Screening films that contain tantalum by surface energy

The task is to find which of 9 films that contain tantalum has a surface energy of 2.184 J/m², to within 0.090 J/m². Calculations with PBEsol in Quantum ESPRESSO give the surface energy of one candidate at a time.

Earlier calculations supply the mean nearest-neighbour distance for all candidates, and the table below lists them.

```json
[
  {"candidate": "TaMo(100)", "crystal structure": "Cmmm", "film": "9.6 Å", "mean nearest-neighbour distance (Å)": 2.67},
  {"candidate": "TaWN2(100)", "crystal structure": "Pmn2_1", "film": "4.6 Å", "mean nearest-neighbour distance (Å)": 1.95},
  {"candidate": "ScTaPt2(010)", "crystal structure": "Amm2", "film": "8.7 Å", "mean nearest-neighbour distance (Å)": 2.65},
  {"candidate": "Ta2Mo5(101)", "crystal structure": "I4/mmm", "film": "9.4 Å", "mean nearest-neighbour distance (Å)": 2.62},
  {"candidate": "LaTaO4(001)", "crystal structure": "P2_1/c", "film": "7.6 Å", "mean nearest-neighbour distance (Å)": 1.98},
  {"candidate": "Ta2NbRu3(110)", "crystal structure": "P4/mmm", "film": "6.4 Å", "mean nearest-neighbour distance (Å)": 2.63},
  {"candidate": "TaRhO4(110)", "crystal structure": "I4_1md", "film": "4.7 Å", "mean nearest-neighbour distance (Å)": 1.91},
  {"candidate": "TiTaAl3Co(010)", "crystal structure": "Amm2", "film": "7.3 Å", "mean nearest-neighbour distance (Å)": 2.53},
  {"candidate": "TaNb2C3(010)", "crystal structure": "Immm", "film": "4.4 Å", "mean nearest-neighbour distance (Å)": 2.13}
]
```

The search draws on a trend among films that contain tantalum: in earlier results, those with a larger mean nearest-neighbour distance mostly show a higher surface energy.

First in line is Ta2Mo5(101), with a calculated surface energy of 3.728 J/m².

That is too high, so the next candidate has a smaller mean nearest-neighbour distance: TaNb2C3(010), at 2.13 Å. It gives 1.899 J/m².

That is too low, so the next candidate has a larger mean nearest-neighbour distance: TiTaAl3Co(010), at 2.53 Å. It gives 2.195 J/m².

This crystal fits the target of 2.184 J/m², and the search concludes after three runs in total.